# Screening of crystals that contain iron for a target band gap on the k-point mesh

To identify a crystal with a band gap on the k-point mesh of 3.3 eV (tolerance 0.1 eV) among 9 crystals that contain iron, candidates were calculated sequentially with PBE+U in VASP 6.6.1. Gaps under 0.1 eV are given as zero.

Values of formation energy for each candidate, from earlier calculations, are listed below.

| candidate | formation energy (eV/atom) |
|---|---|
| Zn3FeO4 (Pmn2_1) | -1.689 |
| Li2FeSi2O6 (C2/c) | -2.717 |
| FeCu5O4 (Aea2) | -0.710 |
| NaFeAgO2 (Cmc2_1) | -1.118 |
| TiFeSbO6 (P4_2nm) | -2.375 |
| In2FeO4 (Imma) | -1.831 |
| Gd2Fe17B2 (C2/m) | -0.053 |
| MnFeGeO4 (Imma) | -1.950 |
| Fe2MoO4 (Imma) | -1.714 |

The selection uses a trend from earlier results for crystals that contain iron: where the formation energy is higher, the band gap on the k-point mesh is mostly smaller.

1. For Gd2Fe17B2, the first candidate, the calculated band gap on the k-point mesh is 0.0 eV.
2. The result falls short of the target. The next candidate has a lower formation energy: TiFeSbO6 (-2.375 eV/atom), which gives 1.6 eV.
3. Since the value is below the target, Li2FeSi2O6 is chosen next for its lower formation energy of -2.717 eV/atom. It yields 3.3 eV.

This meets the target of 3.3 eV, so the search ends with this crystal after three runs.